The search concerns Mg2Zn4Se5S (P3m1): which share of Zn replaced by Cd gives a volume per atom of 28.31 Å³, within 0.20 Å³? It is carried out with PBE in the unnamed plane-wave code. The available settings are limited to 0, 25, 50, 75 and 100 %.

At 50 %, the first result is 26.10 Å³. Too low. Since one run does not show which way to go, 25 % is tried next and gives 25.06 Å³. The last step went the wrong way. On the other side, 75 % gives 27.16 Å³. Progress was made in the right direction, but more is needed. A run at 100 % gives 28.17 Å³. With this, the target of 28.31 Å³ is matched within the tolerance. The search ends here.

All runs described above are listed below in the order in which they were made.

```
share replaced (%)  volume per atom (Å³)
50                                 26.10
25                                 25.06
75                                 27.16
100                                28.17
```